We sought, among 10 crystals of space group Fm-3m that contain chlorine, a crystal with an elastic constant C11 of 19 GPa to within 1 GPa. Candidates were calculated one after another with PET-OMat-S using UPET.

Earlier calculations provide the mean nearest-neighbour distance for all candidates, as summarised below.

```
candidate   mean nearest-neighbour distance (Å)
K2PtCl6                                    2.61
K6MnCl8                                    2.89
VCrCl2F6                                   2.18
Li6MnCl8                                   2.56
Cs2PtCl6                                   2.66
Rb2WCl6                                    2.67
Li6VBr2Cl6                                 2.57
Na6MnCl8                                   2.71
Rb2PtCl6                                   2.63
Rb2TaCl6                                   2.70
```

Earlier results for crystals of space group Fm-3m that contain chlorine show that those with a larger mean nearest-neighbour distance mostly have a lower elastic constant C11. This trend was used to guide the choice among the candidates.

We began with Li6VBr2Cl6, for which the elastic constant C11 is 40 GPa.

The value lies above the target. The next candidate, Cs2PtCl6, has a larger mean nearest-neighbour distance of 2.66 Å and gives 19 GPa.

The result lies within the tolerance, and this crystal is therefore the one sought.